To find the share of Cs replaced by Rb that gives Cs2LiInCl6 (R-3m) a lattice parameter c of 35.8124 Å (within 0.0100 Å), I ran a series of PBEsol calculations in VASP 6.6.1. Runs can be set up at 0, 25, 50, 75 and 100 %, but not at any setting other than these.

Starting at 25 %, the calculation gives 35.9579 Å. Too high so far. To see which way the value moves, a second run at 0 % is needed, and it gives 36.0306 Å. A straight line through the last two runs reaches the target at about 75 %. The nearest available setting is 75 %, which gives 35.8890 Å. That moved in the right direction but not far enough. Going further, to 100 %, gives 35.8161 Å. This result is close enough to 35.8124 Å, and the search ends after four runs.